### Tuning the density of SnO2 (rutile) by share of Sn replaced by Si

The aim is to find the share of Sn replaced by Si at which SnO2 (rutile) has a density of 4.18 g/cm³ to within 0.10 g/cm³. Each run is a PET-OMAD-S calculation in UPET. The accessible settings are limited to 0, 25, 50, 75 and 100 %.

At 25 %, the first calculation yields 6.41 g/cm³. The value is above the target. To see the direction of change, the next run is at 50 %, which gives 5.82 g/cm³. The last step helped but fell short. The run at 75 %, further along, gives 5.13 g/cm³. The last step went the right way but not far enough. Going further, to 100 %, gives 4.23 g/cm³. The tolerance is met, and the search concludes.